For Ti (P6/mmm), which pressure gives a Young's modulus of 146 GPa? Within 1 GPa is close enough. Calculations with PET-OMAD-S in UPET will tell. Calculations can be run at 0, 3, 6 and 12 GPa, and at no other setting.

The first run is at 0 GPa. It gives 132 GPa. The first setting was the outermost one available. Its value was too low. So the remaining choices all lie on one side. We try 6 GPa next and obtain 151 GPa. The target is now bracketed by 0 GPa and 6 GPa. In between lies 3 GPa. There the value is 146 GPa. The target is met, so the search finishes.